The question is at which strain along [001] under uniaxial stress the volume per atom of Li2Te (antifluorite) reaches 21.86 Å³, within 0.02 Å³. We answer it with PBEsol calculations in VASP. For this question, the choice is limited to -4.5, -3, -1.5 and 0 %, since those are the only settings at which runs are possible.

The first run, at 0 %, gives 22.33 Å³. The current value is too high, and stretching a crystal usually gives it more volume. This points to -3 % as the next setting. The run gives 22.02 Å³.

Drawing a straight line through the last two results, the target falls at about -4.5 %. The nearest setting we can use is -4.5 %. It gives 21.86 Å³. That result is close enough to the target, and the search ends.